Finding the biaxial strain in the (001) plane that gives CdHgI2Br2 (P-4m2) a desired mean nearest-neighbour distance

We want to find the biaxial strain in the (001) plane at which CdHgI2Br2 (P-4m2) has a mean nearest-neighbour distance of 2.733 Å, to within 0.001 Å, using PBE+D3(BJ) calculations in VASP 6.6.1. Calculations are available only at the following settings: -3, -1.5, 0, +1.5 and +3 %.

A first calculation at +1.5 % yields 2.747 Å. The value so far is too high. Since stretching a crystal usually moves its atoms apart, the next setting to try is -1.5 %, which gives 2.738 Å. Following a straight line through the previous two results leads to about -3.2 %, so the next run is at -3 %. It gives 2.733 Å. That is close enough to the target of 2.733 Å, and the search stops.